Finding the strain along [111] under uniaxial stress that gives TiN (rock salt) its desired volume per atom

At which strain along [111] under uniaxial stress does the volume per atom of TiN (rock salt) reach 9.39 Å³, within 0.01 Å³? Calculations with PBEsol in CP2K 2026.2 are used to answer this question. Within this study, a crystal can be computed at 0, +0.8, +1.6 and +2.4 % only.

The first run, at 0 %, gives 9.33 Å³. It is well established that stretching a crystal usually gives it more volume. As the current result was too low, the setting +1.6 % was the sensible next choice, and it returned 9.40 Å³. The result falls within the tolerance, which concludes the search.